The task is to find the share of Ti replaced by Mo at which HfTiN2 (P-6m2) has a volume per atom of 10.062 Å³, within 0.010 Å³, using LDA in Quantum ESPRESSO. Calculations are available only at the following settings: 0, 33.3, 66.7 and 100 %.

Starting at 100 %, the value comes out as 10.279 Å³. Because the first setting lay at the limit of the range and the value came out too high, only one side is left to search. The run at 66.7 % gives 10.161 Å³.

A straight line through the last two runs reaches the target at about 39 %. The nearest available setting, 33.3 %, gives 10.103 Å³. A straight line through the two latest runs gives about 10 %. Rounded to the nearest setting, 0 %, the run yields 10.063 Å³. The result meets the target of 10.062 Å³ within the tolerance, so no further run is needed. The search took four runs.